ScGaCu2O4 (P-3m1): volume per atom against biaxial strain in the (0001) plane

This section determines, by MACE-MPA-0 calculations in MACE 0.3.16, the biaxial strain in the (0001) plane that brings the volume per atom of ScGaCu2O4 (P-3m1) to 12.682 Å³ within 0.060 Å³. Calculations are available only at the following settings: -3, -1.5, 0, +1.5 and +3 %.

The search begins at 0 %, where the value obtained is 12.419 Å³. The setting +1.5 % is chosen next, since the value so far is too low and stretching a crystal usually gives it more volume. The calculation at +1.5 % gives 12.695 Å³. The result lies within the tolerance, so the search ends here. An interpolation between the runs puts the setting that gives exactly 12.682 Å³ near +1.43 %.